# Search among crystals that contain indium for a set maximum zone-centre phonon frequency without LO shift

Task: find which of 12 crystals that contain indium has a maximum zone-centre phonon frequency without LO shift of 628.1 cm⁻¹, within 20.0 cm⁻¹. The maximum zone-centre phonon frequency without LO shift is calculated for one candidate at a time, with SevenNet-l3i5 in SevenNet. The search starts from the known mean atomic mass of each crystal, listed here.

```
candidate   structure  mean atomic mass (u)
AlGaIn3As5         Cm                 81.58
InCoAu2          P3m1                141.92
AlGaIn2O6       P-6m2                 42.23
NaIn3P2Te2      P-4m2                 85.57
In2SnO5          Pnma                 53.54
InB4Sb5            Cm                 76.69
LuGa2InO6       P-3m1                 52.52
La2In8Co       P4/mmm                114.12
Sc2AlIn3N6       P2/m                 45.45
InGaZnO4          R3m                 44.85
InCuO2            R3m                 52.59
AlGa4InAs6       P3m1                 72.52
```

Earlier results for crystals that contain indium show that a higher mean atomic mass mostly goes with a lower maximum zone-centre phonon frequency without LO shift. This guides the choice. NaIn3P2Te2 is calculated first and gives 317.9 cm⁻¹. Below target. Next candidate: AlGaIn2O6, whose mean atomic mass is lower at 42.23 u. Result: 677.6 cm⁻¹. By a straight line through the last two results, the target lies near 48.19 u in mean atomic mass. Sc2AlIn3N6 is closest at 45.45 u. It gives 621.5 cm⁻¹. This crystal fits the target 628.1 cm⁻¹. The search ends here, after three runs.